Target: lattice parameter c of LaNb2AgO7 (I-4m2) equal to 21.11 Å ± 0.07 Å, varying the pressure. Method: PET-MAD-S 1.6, run in UPET 0.3.1. Runs can be performed at 0, 2.5, 5, 7.5 and 10 GPa, and at no other setting.

Run 1: at 0 GPa, result 21.29 Å.

The current result is too high, and pressure usually shortens the lattice parameters. The search therefore moves to 5 GPa. Result: 20.67 Å.

A straight line through the last two runs reaches the target at about 1.5 GPa. The nearest available setting is 2.5 GPa, which gives 20.96 Å.

The search ends without a setting within the tolerance. The neighbouring settings 0 GPa and 2.5 GPa give results on either side of 21.11 Å. The nearest result is that of 2.5 GPa, 20.96 Å. A straight line between the two results gives the target at approximately 1.4 GPa.

The runs are summarized in the following table, in chronological order.

```
pressure (GPa)  c (Å)
0               21.29
5               20.67
2.5             20.96
```